The aim is to find the share of Pt replaced by Ag at which AuPt3 (Cmmm) reaches a lattice parameter c of 2.8237 Å, to within 0.0004 Å. We use EAM calculations, run in LAMMPS 22 Jul 2025. We can only run the calculation at 0, 4.17, 8.33 and 16.67 %.

The starting point is 4.17 %, with a result of 2.8216 Å. We are below the target but do not yet know which way to go, so we also run at 0 %. That gives 2.8180 Å.

Drawing a straight line through the last two results puts the target at about 6.6 %. We run at 8.33 %, the closest setting available, and get 2.8235 Å. That falls within the tolerance, which finishes the search after three runs.

All of the runs mentioned above are gathered in the following table, in the order they were made.

| share replaced (%) | c (Å) |
|---|---|
| 4.17 | 2.8216 |
| 0 | 2.8180 |
| 8.33 | 2.8235 |